Ta3V8W (R3m): finding the biaxial strain in the (0001) plane that gives the wanted volume per atom

At which biaxial strain in the (0001) plane does the volume per atom of Ta3V8W (R3m) reach 15.204 Å³, within 0.030 Å³? I answered this with PBE calculations in CP2K 2026.2. The only settings available for runs are -2.4, -1.2, 0, +1.2 and +2.4 %.

I began with 0 % and got 14.954 Å³. The result so far is too low. Since stretching a crystal usually gives it more volume, I moved to +2.4 %, which gives 15.261 Å³. The runs at 0 % and +2.4 % bracket the target. At +1.2 %, which lies between them, the result is 15.101 Å³. Result of the search: no setting fits. 15.204 Å³ falls between the results for the neighbouring settings +1.2 % and +2.4 %, outside the tolerance of both. Closest is +2.4 % (15.261 Å³). A straight line through the two results crosses the target at about +2.0 %.

Below is the full list of runs, in the same order as I carried them out.

```json
[
  {"strain (%)": 0, "volume per atom (Å³)": 14.954},
  {"strain (%)": 2.4, "volume per atom (Å³)": 15.261},
  {"strain (%)": 1.2, "volume per atom (Å³)": 15.101}
]
```